# Tuning the minimum direct gap of BaSrO2 (P4/mmm) by thickness of a film with (110) faces

At which thickness of a film with (110) faces does the minimum direct gap of BaSrO2 (P4/mmm) come to 1.964 eV, within 0.010 eV? The question is addressed by calculations with PBE, carried out in GPAW 26.7.0. Runs can be carried out at 5.4, 8.2, 10.9 and 13.6 Å, and at no other settings.

A first calculation is made at 8.2 Å and gives 1.854 eV. Too low a value after one run leaves the direction open, so 13.6 Å is tried next and gives 1.968 eV. That value is acceptable, and the search is complete.